Calculations with Tersoff in LAMMPS are used to answer one question: at which biaxial strain in the (10-10) plane does Ge (P6_3/mmc) reach a volume per atom of 22.9 Å³, within 0.1 Å³? Only a fixed set of settings can be run: 0, +0.75, +1.5 and +2.25 %.

A first calculation at 0 % gives 22.6 Å³. Here the result is too low. Since stretching a crystal usually gives it more volume, we can tell where to look rather than guess. The next run uses +0.75 %, and it yields 22.9 Å³. This meets the target of 22.9 Å³ within the tolerance. The search took two runs.